### Finding a crystal among crystals that contain lead that has the wanted minimum direct gap

This entry follows a search through 9 crystals that contain lead for a minimum direct gap of 0.530 eV, within 0.100 eV. Each candidate is calculated in turn with PBE, using FLEUR. For the structures, we relied on a prior relaxation with r2SCAN.

Here is the mean atomic mass of every candidate, known beforehand:

```
candidate,structure,mean atomic mass (u)
PbZrO3,Amm2,69.28
HfPbO3,cubic perovskite,86.74
Pb4IBr7,Cm,126.25
SrHf2PbO6,P4/mmm,74.78
PbTe,rock salt,167.40
BaHf2PbO6,P4/mmm,79.75
Pb4TeSeS2,C2/m,137.44
Pb5Se3S2,C2/m,133.70
CsPbI2Br,P4/mmm,134.76
```

Earlier results for crystals that contain lead show that those with a higher mean atomic mass mostly have a smaller minimum direct gap. This helps decide which candidate to try next. The first candidate is HfPbO3, with a minimum direct gap of 2.471 eV. Since that is too high, we pick Pb4TeSeS2, whose mean atomic mass is higher at 137.44 u. Its result is 0.534 eV. This is the crystal the search was after, found after two runs.